Our task is to find the pressure that brings the density of AlAgS2 (I-42d) to 4.046 g/cm³, within 0.008 g/cm³. Each trial is a calculation with HSE12, run in VASP. The available settings are limited to 0, 1, 2 and 3 GPa. Other settings cannot be computed.

We start at 2 GPa. The result is 3.990 g/cm³. Here the result is too low. Since pressure raises the density, we can tell where to look rather than guess. The next run uses 3 GPa, and it yields 4.041 g/cm³. That is close enough to 4.046 g/cm³, and we can stop here.